### Searching crystals that contain manganese for a given Young's modulus

The aim is to find, among 12 crystals that contain manganese, a crystal whose Young's modulus is 239 GPa to within 6 GPa. Candidates were calculated one after another using PET-OMat-S in UPET. The following table lists the volume per atom of each candidate, taken from earlier calculations.

| candidate | structure | volume per atom (Å³) |
|---|---|---|
| MnFeCo3Pt3 | R-3m | 13.3 |
| MnNi6Sn | Fm-3m | 12.1 |
| Mn2P | I4/mcm | 11.0 |
| MnZnS2 | Cm | 21.2 |
| MgMn6Ge5Sn | P-6m2 | 14.8 |
| Mn2CoIr | C2/m | 11.7 |
| Mn3Co2RuGe6 | Cmmm | 15.0 |
| Mg2MnSe3 | Immm | 20.7 |
| Mn3Ru3Ge2 | Amm2 | 13.6 |
| Mn2FeSn | Heusler | 14.6 |
| MnNi | CsCl type | 12.4 |
| MnRu3O8 | C2/m | 10.7 |

Within crystals that contain manganese, the volume per atom and the Young's modulus have mostly moved in opposite directions in earlier results, those with a larger volume per atom having a lower Young's modulus. The next candidate is chosen accordingly. A first calculation on MgMn6Ge5Sn yields 168 GPa. As the result falls short of the target, the search moves to a smaller volume per atom. The next candidate, Mn2P (11.0 Å³), yields 182 GPa. To raise the result, a candidate with a smaller volume per atom is needed. MnRu3O8, at 10.7 Å³, gives 235 GPa. This is the crystal that was looked for, and the search concludes after three runs.